The aim here is to find the pressure at which Cs2InAgCl6 (Fm-3m) attains a maximum zone-centre phonon frequency without LO shift of 276 cm⁻¹, to within 1 cm⁻¹. The answer comes from calculations with PBE, run in VASP. Calculations are available only at the following settings: 0, 0.5, 1, 1.5 and 2 GPa.

The first run, at 0.5 GPa, gives 262 cm⁻¹. The value falls short of the target. Since one point alone gives no direction, a further run follows at 0 GPa, yielding 255 cm⁻¹. The two latest results, joined by a straight line, suggest about 1.50 GPa. At 1.5 GPa, the closest available value, the calculation gives 276 cm⁻¹. The result falls within the tolerance, which concludes the search.